# Screening films that contain gallium for a chosen band gap

In this section I try to find which of 14 films that contain gallium has a band gap of 1.377 eV to within 0.070 eV, calculating the band gap of one candidate after another with PBEsol in VASP.

The table below gives the mean nearest-neighbour distance for each candidate, taken from earlier calculations.

| candidate | crystal structure | film | mean nearest-neighbour distance (Å) |
|---|---|---|---|
| Ti3Al2Ga(100) | C2/m | 16.9 Å | 2.752 |
| AlGaInAs3(11-20) | P3m1 | 6.2 Å | 2.476 |
| Al3GaBiAs3(11-20) | R3m | 4.1 Å | 2.445 |
| Ga3AsP2(11-20) | P3m1 | 5.8 Å | 2.355 |
| ZrGaCo2(110) | Heusler | 4.2 Å | 2.404 |
| AlGaO3(0001) | R-3 | 13.3 Å | 1.863 |
| AlGa2InSb4(11-20) | P3m1 | 11.0 Å | 2.662 |
| Ga6As5P(010) | Cm | 6.0 Å | 2.410 |
| Ti2GaSeS2(100) | C2 | 10.6 Å | 2.424 |
| GaAlSb2(11-20) | R3m | 6.5 Å | 2.655 |
| Ga2PN(100) | Pmn2_1 | 5.2 Å | 1.997 |
| Al2Ga3Sb4P(100) | Imm2 | 4.2 Å | 2.528 |
| AlGa4AsP4(11-20) | R3m | 7.8 Å | 2.343 |
| GaN(10-10) | wurtzite | 13.8 Å | 1.901 |

Since earlier results for films that contain gallium show that a larger mean nearest-neighbour distance generally comes with a smaller band gap, this was used as a guide in the search.

1. Starting with Al2Ga3Sb4P(100), the band gap comes out as 0.532 eV.
2. The value is below the target, so the search moves to a candidate with a smaller mean nearest-neighbour distance. This is AlGa4AsP4(11-20), whose mean nearest-neighbour distance is 2.343 Å, and it gives 1.092 eV.
3. As this is too low, a crystal with a smaller mean nearest-neighbour distance was needed, so Ga2PN(100) (mean nearest-neighbour distance of 1.997 Å) came next and gave 1.508 eV.

This brings the search to an end without a result. The computed values and the rule behind the search point to a mean nearest-neighbour distance from 1.997 Å to 2.343 Å for the crystal we want, and the list of untried candidates contains nothing in that window. The closest we came was Ga2PN(100), at 1.508 eV.